Which of 15 crystals of space group P3m1 has a volume per atom of 11.3 Å³, within 0.6 Å³? I calculated the volume per atom with PET-MAD-S 1.6 in UPET 0.3.1, one candidate at a time. The known mean atomic mass of the candidates is as follows.

```
candidate    mean atomic mass (u)
Ga5In3As8                    80.8
Zn2CdTe2Se                   96.2
SiGe3Sn4                     90.1
B4Sb2AsP                     49.1
TaAlCN                       58.5
K2Cd2SbP                     76.0
Si5Ge3                       44.8
AlCuAg2                      76.6
HgPb2SeS2                   126.3
InAuSe2                     117.4
InB2P3                       38.2
AlGa3PN3                     38.6
Hf2VCN2                      74.7
Mg4TeS3                      40.1
Zn2Cd2HgSe5                  95.1
```

I relied on a trend seen in earlier results for crystals of space group P3m1: where the mean atomic mass is higher, the volume per atom is mostly larger as well.

A first run for HgPb2SeS2 gives 25.7 Å³.

Since the result is too high, the next candidate has a lower mean atomic mass. I chose Hf2VCN2 (74.7 u), which gives 10.9 Å³.

This crystal meets the target of 11.3 Å³, and I ended the search here.